# Finding the biaxial strain in the (001) plane that gives MgSe (zinc blende) a target median optical transition energy

We determine the biaxial strain in the (001) plane at which the median optical transition energy of MgSe (zinc blende) reaches 5.93 eV within 0.01 eV, using PBEsol calculations in GPAW 26.7.0. Runs are available at -3, -1.5, 0, +1.5 and +3 % and at no intermediate values.

Initially, at 0 %, the value is 5.89 eV. This is too low, and one run does not indicate the direction, so a second run at +1.5 % follows. It gives 5.86 eV. Next comes −1.5 %, the setting closest to the linear estimate of about −2.0 %. It gives 5.93 eV. This value is within the tolerance, and the search stops here after three runs.